At which biaxial strain in the (111) plane does the in-plane stress of LaAlO3 (cubic perovskite) hit −6.7 GPa, within 1.0 GPa? We find out by running PBE+D4 calculations in VASP. The settings available for runs are -2, -1, +1 and +2 %, and only those.

The first run, at −2 %, gives −10.1 GPa.

So far the result is too low. We know that more stretching needs more tensile stress, so that points to −1 % as the next setting. It gives −4.8 GPa. This one does not converge on a setting. The target, −6.7 GPa, lies between what −2 % and −1 % give, and both are outside the tolerance. −1 % comes closest with −4.8 GPa. Linear interpolation suggests about −1.4 % would hit it.